Using SIESTA 5.4.2 and PBE, the formation energy of 9 crystals of space group C222 that contain silicon is calculated one candidate at a time until a value of -0.5687 eV/atom within 0.0700 eV/atom is found.

The table below lists the known mean atomic mass of each candidate.

```json
[
  {"candidate": "W2MoSi6", "mean atomic mass (u)": 70},
  {"candidate": "LaSc3Si4Ge4", "mean atomic mass (u)": 56},
  {"candidate": "ZrSi2O6", "mean atomic mass (u)": 27},
  {"candidate": "La3ScSi4Ge4", "mean atomic mass (u)": 72},
  {"candidate": "Zr2TiWSi8", "mean atomic mass (u)": 53},
  {"candidate": "TiTa2Si6", "mean atomic mass (u)": 64},
  {"candidate": "HfSiGe2O8", "mean atomic mass (u)": 40},
  {"candidate": "HfTa2Si6", "mean atomic mass (u)": 79},
  {"candidate": "Si4Ge6SnPb", "mean atomic mass (u)": 73}
]
```

The choice is guided by earlier results for crystals of space group C222 that contain silicon, in which a higher mean atomic mass mostly came with a higher formation energy. For W2MoSi6, the first candidate, a formation energy of -0.3370 eV/atom is obtained. As the last value lies above the target, TiTa2Si6, with a lower mean atomic mass of 64 u, follows. It yields -0.5404 eV/atom. This is the crystal that was looked for. The search is concluded after two runs.